Identifying a crystal with a prescribed surface energy among films with (11-20) faces

The aim is to identify which of 11 films with (11-20) faces has a surface energy of 1.832 J/m², to within 0.070 J/m². The surface energy is calculated with r2SCAN in VASP, one candidate at a time. For each candidate, the mean nearest-neighbour distance has been determined in previous calculations, as summarised in the table below.

| candidate | crystal structure | film | mean nearest-neighbour distance (Å) |
|---|---|---|---|
| TaSiC2(11-20) | R3m | 6.4 Å | 1.884 |
| AlAs(11-20) | wurtzite | 14.0 Å | 2.433 |
| Co2NiSi6(11-20) | P-3m1 | 5.6 Å | 2.279 |
| MoB2(11-20) | P6/mmm | 10.6 Å | 1.944 |
| NbSiC2(11-20) | R3m | 9.6 Å | 1.907 |
| NaS(11-20) | P6_3/mmc | 8.9 Å | 2.449 |
| GaIn2Sb2As(11-20) | P3m1 | 8.8 Å | 2.645 |
| Ga2AsN(11-20) | R3m | 7.2 Å | 2.041 |
| PdSe(11-20) | NiAs type | 3.8 Å | 2.482 |
| Ti4CN3(11-20) | R-3m | 4.5 Å | 2.059 |
| HfSiC2(11-20) | R3m | 4.9 Å | 1.921 |

As earlier results for films with (11-20) faces show, those with a larger mean nearest-neighbour distance mostly have a lower surface energy, and this relationship informs the order in which candidates are examined.

1. The search begins with GaIn2Sb2As(11-20), for which the calculation gives 0.463 J/m².
2. This value is too low, so a crystal with a smaller mean nearest-neighbour distance is considered next: Co2NiSi6(11-20), whose mean nearest-neighbour distance is 2.279 Å. It gives 1.860 J/m².

This crystal is therefore the one that was sought, and the search ends after two runs.